Finding a match in volume per atom among crystals of space group Pmm2

The goal is to find, among 15 crystals of space group Pmm2, a crystal whose volume per atom is 18.91 Å³ to within 1.00 Å³. The volume per atom was computed with PBE+D3(BJ) in VASP, candidate by candidate.

Here are the candidates with their known mean atomic mass:

```
candidate    mean atomic mass (u)
HfSiGe2O8                   39.99
Zr2SiGeO8                   34.26
Al2B2SbAsN2                 37.53
B7SbN8                      19.34
NbMo3Se8                    84.38
VWMo2S8                     56.93
ReMo3S8                     60.88
Zn3CdSn2O6                  53.50
Ta2ReMoS8                   75.05
ReMo3Se8                    92.15
B3SbN4                      26.28
Cd2Hg2I5Cl3                113.90
CdHg3I8                    144.12
MgSiI2O2                    56.36
Nb2ReMoS8                   60.37
```

For crystals of space group Pmm2, earlier results suggest that those with a higher mean atomic mass mostly have a larger volume per atom too. That helps narrow down which candidate to try.

Cd2Hg2I5Cl3 comes first, at 35.30 Å³. That's above the target. Next is Zn3CdSn2O6, whose mean atomic mass is lower at 53.50 u, and it gives 15.73 Å³. From the last two results, a linear estimate gives a mean atomic mass of about 63.31 u. Of the remaining crystals, ReMo3S8 is nearest with 60.88 u. Its result is 17.15 Å³. That's too low, so next is a crystal with a higher mean atomic mass: Ta2ReMoS8, at 75.05 u. It gives 17.79 Å³. A straight line through the last two results puts the target at a mean atomic mass of about 99.85 u. Of the candidates left, ReMo3Se8 is closest (92.15 u), and it gives 19.60 Å³. This one meets the target of 18.91 Å³, so the search ends here after five runs.